The question addressed is at which biaxial strain in the (0001) plane the volume per atom of MgSiO3 (R-3) comes to 9.02 Å³, within 0.04 Å³. It is answered with rigid-ion Morse calculations in LAMMPS 22 Jul 2025. The available settings are limited to -3, -1.5, 0, +1.5 and +3 %.

The search is started at +3 %, where 9.71 Å³ is obtained. The value obtained so far is too high. Since stretching a crystal usually gives it more volume, 0 % was run next, and 9.26 Å³ was obtained. A linear estimate from the last two runs places the target at about −1.6 %. The run is made at −1.5 %, the nearest available setting, and gives 9.05 Å³. This lies within the tolerance of the target, and the search is stopped here.